For ZnGeN2 (R3m), the question is which thickness of a film with (11-20) faces brings the mean nearest-neighbour distance to 1.8652 Å, within 0.0004 Å. This is answered by calculations with PBE in the unnamed plane-wave code. Runs are limited to 4.8, 6.4, 8.1 and 9.7 Å, and no intermediate settings are available.

The initial calculation at 9.7 Å yields 1.8661 Å. At the extreme setting used first, the value was too high. Settings on one side are therefore the only ones left, and 6.4 Å was tried next. It gave 1.8562 Å. With the target between the values at 6.4 Å and 9.7 Å, the next setting is 8.1 Å, lying between them. The result is 1.8650 Å. This agrees with the target of 1.8652 Å within the tolerance, and the search ends after three runs.